This section determines the share of Ba replaced by Pb for which BaSe (rock salt) attains a lattice parameter a of 6.2253 Å, to within 0.0200 Å, using PBEsol calculations in Quantum ESPRESSO. Runs can be carried out only at 0, 25, 50, 75 and 100 %, so the answer has to be found among these settings.

The first calculation, at 100 %, gives 6.1008 Å. With the first run at an extreme setting and its value too low, all remaining choices lay on one side. Of these, 50 % was taken next. Its result was 6.3467 Å. Drawing a straight line through the last two runs places the target near 75 %. The closest setting that can be used is 75 %, and there the result is 6.2280 Å. This is within the tolerance, and the search ends here after three runs.